### Matching a target lattice parameter a in RbCl (rock salt) by varying the share of Cl replaced by I

The target is a lattice parameter a of 7.275 Å for RbCl (rock salt), to within 0.040 Å. Runs with PBEsol in VASP at different values of the share of Cl replaced by I are used to locate it. We were able to run the calculations at 0, 25, 50, 75 and 100 %, and at no other settings.

Starting at 25 %, we obtain 6.794 Å. The first value is too low. A run at 0 % is needed to establish the direction, and it gives 6.544 Å.

Drawing a straight line through the two most recent points gives roughly 73 % for the target. The closest setting we can use is 75 %, and it yields 7.160 Å. From a straight line through the latest two values, the target falls at roughly 89 %. Running the nearest setting, 100 %, gives 7.300 Å. The result is close enough to the target of 7.275 Å, and the search stops after four runs.

The runs are gathered below in the order they were performed.

```
share replaced (%)	a (Å)
25	6.794
0	6.544
75	7.160
100	7.300
```